## A search among crystals of space group P6_3/m for a given mean nearest-neighbour distance

The goal is a mean nearest-neighbour distance of 2.1432 Å, within 0.0500 Å, among 13 crystals of space group P6_3/m. The candidates are calculated one by one with PBE in the unnamed code. For guidance, the table below gives the known mean atomic mass of each candidate.

```
candidate  mean atomic mass (u)
Sr3GaN3                    53.5
Ge3Sb4                    100.7
InMo3Te3                  112.2
Sn3Sb4                    120.5
Al2P3H3O9                  17.3
Sn3As4                     93.7
Sr3AlN3                    47.4
Sn3P4                      68.6
Sc3Ru2                     67.4
Ge3P4                      48.8
Sn3N4                      58.9
Ga2P3H3O9                  22.3
Fe2P3H3O9                  20.7
```

The choice is guided by a pattern seen in earlier results for crystals of space group P6_3/m: a higher mean atomic mass mostly comes with a larger mean nearest-neighbour distance.

1. A first calculation for Ga2P3H3O9 gives a mean nearest-neighbour distance of 1.5375 Å.
2. Below target. The next choice is Sc3Ru2, with a higher mean atomic mass of 67.4 u. Its result is 2.6430 Å.
3. Drawing a straight line through the two latest results suggests a mean atomic mass of roughly 47.0 u. The closest remaining crystal is Sr3AlN3, at 47.4 u, which yields 2.1537 Å.

Since the result agrees with the target value, 2.1432 Å, within the tolerance, this is the crystal we wanted.